Adjusting biaxial strain in the (001) plane to reach a target volume per atom for Ba2HfRuO6 (P4/mmm)

To identify the biaxial strain in the (001) plane giving a volume per atom of 13.60 Å³ (tolerance 0.03 Å³) for Ba2HfRuO6 (P4/mmm), we performed r2SCAN calculations in VASP at several settings. Runs are available at -1.6, -0.8, 0, +0.8 and +1.6 % and at no other settings.

We began at −1.6 %, which yields 13.43 Å³. The value obtained so far is too low. Since stretching a crystal usually gives it more volume, the next run was made at 0 %, which gives 13.72 Å³. From the last two runs, a linear estimate puts the target at approximately −0.66 %. At −0.8 %, the closest available setting, the value is 13.58 Å³. With 13.58 Å³ at −0.8 %, the target of 13.60 Å³ is reached. The search took three runs.